Finding a crystal with a given change in volume per atom among point defects in crystals that contain oxygen

The aim is to find which of 10 point defects in crystals that contain oxygen has a change in volume per atom of 8.750 %, within 0.400 %. The change in volume per atom is calculated with r2SCAN in VASP 6.6.1, one candidate at a time. The table below gives the distance to the site's neighbours of each candidate, taken from earlier calculations.

| candidate | crystal structure | defect | mean distance to neighbours (Å) |
|---|---|---|---|
| Ti2O | CdI2 type | 25% N | 2.10 |
| ZrSn3O8 | Immm | Ti-doped, cell of 24 atoms | 2.00 |
| WO3 | P4/nmm | 25% Fe | 1.82 |
| HfTiW2O8 | Cmmm | N-doped, cell of 24 atoms | 2.05 |
| LiGaO2 | R-3m | F-doped, cell of 28 atoms | 2.17 |
| CdO | rock salt | 12.5% As | 2.55 |
| Y2O3 | P-3m1 | 11.1% As | 2.77 |
| LiNbO2 | P6_3/mmc | Na-doped, cell of 32 atoms | 2.20 |
| BaSrCa2Sb2O | I4mm | As-doped, cell of 35 atoms | 2.76 |
| TiGa4O8 | C2/m | Br-doped, cell of 26 atoms | 2.47 |

Earlier results for point defects in crystals that contain oxygen show that those with a larger distance to the site's neighbours mostly have a larger change in volume per atom. This trend guides the choice of the next candidate. The search starts with Br-doped TiGa4O8. Its calculated change in volume per atom is 8.169 %. To raise the value toward the target, we move to a larger distance to the site's neighbours with CdO with 12.5% As, whose distance to the site's neighbours is 2.55 Å. Its result is 8.790 %. That value is close enough to the target of 8.750 %, so this crystal is the one sought.